The question addressed is at which pressure the volume per atom of SnO2 (rutile) comes to 11.48 Å³, within 0.04 Å³. It is answered with rigid-ion Morse calculations in LAMMPS. The available settings are limited to 0, 5, 10 and 15 GPa.

The initial calculation is performed at 0 GPa and yields 11.97 Å³. Because pressure lowers the volume per atom, and the value so far is too high, the search was moved to 5 GPa. A value of 11.70 Å³ was found. From a straight line through the two most recent results, the target is expected near 9.1 GPa. At 10 GPa, the closest available setting, 11.47 Å³ is obtained. This is within the tolerance, and the search ends after three runs.